Calculations with PBEsol in the unnamed code, made for one candidate at a time, are to find which of 15 crystals of four elements has a maximum zone-centre phonon frequency without LO shift of 399.4 cm⁻¹, within 20.0 cm⁻¹. For each candidate the mean nearest-neighbour distance is already known from earlier work of this kind and appears in the table that follows.

| candidate | structure | mean nearest-neighbour distance (Å) |
|---|---|---|
| Ba2Ag2BiP | P-6m2 | 2.96 |
| NaLaTi2O6 | P4/mmm | 2.08 |
| TiAlRhIr | P4mm | 2.62 |
| TlCu2BSe4 | I-4 | 2.24 |
| HfTa2NbN4 | Pmm2 | 2.21 |
| Rb2SiI5Br | I4mm | 2.88 |
| ScGa2InN4 | P3m1 | 2.00 |
| AlCuIrRu | P3m1 | 2.57 |
| TiSnPb2O6 | P4/mmm | 2.13 |
| Hf8Mo4CN3 | P-3m1 | 2.41 |
| Al6Sb3AsP2 | Pmm2 | 2.51 |
| CdSnPbH2 | P3m1 | 2.01 |
| TiTaSiC3 | Imm2 | 2.07 |
| LaTaPb2O6 | Pmm2 | 2.08 |
| Hf2TiNbSi4 | Pmmm | 2.62 |

Previous results for crystals of four elements show mean nearest-neighbour distance and maximum zone-centre phonon frequency without LO shift mostly moving in opposite directions, those with a larger mean nearest-neighbour distance having a lower maximum zone-centre phonon frequency without LO shift. This guides the selection.

First, TlCu2BSe4 is calculated. Its maximum zone-centre phonon frequency without LO shift comes out as 517.5 cm⁻¹. Too high a result calls for a larger mean nearest-neighbour distance. The choice falls on Hf8Mo4CN3, whose mean nearest-neighbour distance is 2.41 Å, and it gives 563.1 cm⁻¹. With Hf8Mo4CN3, the value moved away from the target instead of toward it. Evidently the mean nearest-neighbour distance is not the only factor, and the search goes on. To bring the value down, a crystal with a larger mean nearest-neighbour distance is needed. AlCuIrRu, with 2.57 Å, gives 351.5 cm⁻¹. The last two results, joined by a straight line, point to a mean nearest-neighbour distance of about 2.53 Å. The next candidate is Al6Sb3AsP2, whose mean nearest-neighbour distance of 2.51 Å comes closest, and it gives 404.1 cm⁻¹. With this result the search is complete after four runs, and this crystal is the one sought.